**Finding the strain along [0001] under uniaxial stress that gives BeO (wurtzite) a chosen Young's modulus**

The task is to find the strain along [0001] under uniaxial stress at which BeO (wurtzite) has a Young's modulus of 386.00 GPa, to within 0.40 GPa. The calculations use PBEsol in Quantum ESPRESSO 7.5. Only the following settings are available for runs: -3.6, -2.4, -1.2 and 0 %.

Starting at -1.2 %, we find 381.91 GPa. The first value lies below the target. To learn which way to move, we add a run at -2.4 %, giving 384.64 GPa. The change was in the right direction but too small. Going further, to -3.6 %, we find 386.10 GPa. We have reached the target of 386.00 GPa within the tolerance, which ends the search.

The following table gathers each run mentioned above, arranged in the order in which it was made.

```
strain (%)  Young's modulus (GPa)
-1.2                       381.91
-2.4                       384.64
-3.6                       386.10
```